The task is to determine at which biaxial strain in the (110) plane the minimum direct gap of Na2Se (antifluorite) comes to 1.79 eV within 0.01 eV. Each run is a PBEsol+SOC calculation in GPAW. The calculations were done on structures relaxed beforehand with a separate method, PBEsol. Only the settings -1, 0, +1 and +2 % are open to calculation, so the search proceeds over this list alone.

The first run, at 0 %, gives 1.90 eV. The value is above the target. Since one run alone does not show the direction, we try −1 % next and obtain 1.92 eV. We went the wrong way, so we now calculate at +1 %, on the opposite side, and get 1.85 eV. Drawing a straight line through the last two results, we expect the target near +2.7 %. We therefore run at +2 %, the closest setting available, and obtain 1.79 eV. This falls within the tolerance, and with it the search ends after four runs in all.